## Finding a target electron affinity among films that contain chlorine

Which of 8 films that contain chlorine has an electron affinity of 2.243 eV, within 0.100 eV? To find out, the electron affinity is calculated with LDA in VASP for one candidate at a time. The table below lists the band gap of each candidate, as known from earlier calculations.

```
candidate,crystal structure,film,band gap (eV)
Si3Cl(0001),–,"10 Å, H-capped, Cl at the surface",0.58
Zn3Hg3Cl2F10(100),–,"10 Å, Cl at the surface",0.44
Cs2TiIBrCl4(100),I4mm,11.1 Å,1.30
Li2LuCl5(100),I4/m,8.1 Å,3.45
InCl(001),–,"9 Å, In at the surface",1.54
K2BrCl(10-10),R-3m,5.1 Å,3.77
InAuCl2(001),–,"9 Å, Au at the surface",2.47
CsCl(110),CsCl type,14.0 Å,4.56
```

To guide the choice, we rely on earlier results for films that contain chlorine: in these, a larger band gap is mostly found together with a smaller electron affinity. Starting with Si3Cl(0001), we obtain an electron affinity of 5.046 eV. Since the value is too high, we choose Li2LuCl5(100), which has a larger band gap of 3.45 eV. The calculation yields 4.236 eV. The result lies above the target, and we therefore turn to a crystal with a larger band gap: CsCl(110), whose band gap is 4.56 eV. It gives 1.119 eV. A straight line through the last two results puts the target at a band gap of about 4.16 eV. Of the candidates left, K2BrCl(10-10) comes nearest, at 3.77 eV, and it gives 1.893 eV. The search ends here without a match. Taken together, the results so far and the rule that guided the search place the wanted crystal at a band gap between 3.45 eV and 3.77 eV. However, none of the candidates still untried falls in that interval. The nearest result came from K2BrCl(10-10), with 1.893 eV.